A survey of crystals of space group Cm for a chosen minimum direct gap

To find which of 12 crystals of space group Cm reaches a minimum direct gap of 0.260 eV within 0.040 eV, the candidates are calculated one after another with VASP at the LAK level. The geometries entering these calculations stem from an earlier relaxation with PBE+D3(BJ).

The following table records the mean atomic mass, already known for every candidate.

| candidate | mean atomic mass (u) |
|---|---|
| In2Sb2Te3S3 | 95.21 |
| Bi2Sb2Te3Se3 | 128.12 |
| ZrHfSeS3 | 74.14 |
| Bi2Sb2Te5Se | 137.85 |
| WMoTe2S2 | 99.85 |
| Sc2Sb2Te3S3 | 81.24 |
| BiSbS3 | 85.38 |
| Sb2As2Te3S3 | 87.23 |
| MoSeS | 68.99 |
| SnSeS | 76.58 |
| Bi2Sb2Te3S3 | 114.05 |
| Ga2Sb2Te3S3 | 86.19 |

Earlier results for crystals of space group Cm point to a common trend: where the mean atomic mass is higher, the minimum direct gap is mostly smaller. This relation guided the choice of candidates.

The first calculation, for SnSeS, returns 1.423 eV. Too high a result leads next to Bi2Sb2Te3Se3, whose mean atomic mass of 128.12 u is higher, and the calculation gives 0.428 eV. The linear estimate points to a mean atomic mass of about 136.82 u, and among the crystals still available Bi2Sb2Te5Se, at 137.85 u, lies closest. It gives 0.267 eV. As this result meets the target within the tolerance, this crystal is the one being looked for, and the search was complete after three runs.